One candidate at a time, calculations with LDA in CP2K determine the band gap until one of 11 crystals of space group C222 gives 2.10 eV within 0.20 eV. A separate method, PBEsol, supplies the relaxed crystal structures used here. Below, the table shows the mean atomic mass of each candidate, available beforehand.

\begin{tabular}{lr}
\hline
candidate & mean atomic mass (u) \\
\hline
ZrSi2O6 & 27 \\
MgZn2S3 & 42 \\
Ti3VSi8 & 35 \\
Al2GaP3 & 36 \\
Al2InAs3 & 66 \\
Si2GeO6 & 25 \\
V3Si4As2 & 46 \\
Fe5Ni3 & 57 \\
ZrTiV2O8 & 31 \\
Mn2TeSe & 79 \\
ZrTi3O8 & 30 \\
\hline
\end{tabular}

The search relies on a trend from earlier results for crystals of space group C222: where the mean atomic mass is higher, the band gap is mostly smaller.

The first candidate is Al2GaP3. Its band gap is 1.51 eV.

Too low. A candidate with a lower mean atomic mass follows, namely ZrTi3O8 at 30 u, and yields 2.13 eV.

With this match, the search concludes after two runs.